Finding the share of Si replaced by Ti that gives SiO2 (rutile) a target mean nearest-neighbour distance

The target here is a mean nearest-neighbour distance of 1.9598 Å for SiO2 (rutile), accepted within 0.0090 Å. Runs at different values of the share of Si replaced by Ti are calculated with PBE in GPAW 26.7.0 until one meets it. The set of settings for which runs can be carried out is fixed to 0, 25, 50, 75 and 100 %.

The starting point is 75 %, and the result there is 1.8742 Å. The value is too low. Since one run alone does not tell which direction raises it, a second run follows at 100 %, giving 1.9616 Å. The search is complete after two runs, because this value is within the tolerance. If the results are interpolated, the setting for exactly 1.9598 Å comes out at about 99.5 %.